Which biaxial strain in the (100) plane gives ZnCdBr2Cl2 (Cm) a density of 4.448 g/cm³, within 0.010 g/cm³? Calculations with PET-MAD-S 1.6+D3(BJ) in UPET 0.3.1 settle this. We pick the answer from 0, +1, +2 and +3 %, because those are the only settings we can run.

The first run, at 0 %, gives 4.530 g/cm³. So far the result is too high. We know that stretching a crystal usually lowers its density, so the next run uses +2 % and gives 4.418 g/cm³. From the last two runs, a linear estimate gives about +1.5 %. The nearest setting we can use is +1 %, and it gives 4.473 g/cm³. Between +1 % and +2 % there is no further setting to try, and neither result falls within the tolerance of the target. The best we have is +1 %, which gives 4.473 g/cm³. Interpolating linearly, 4.448 g/cm³ would lie at about +1.5 %.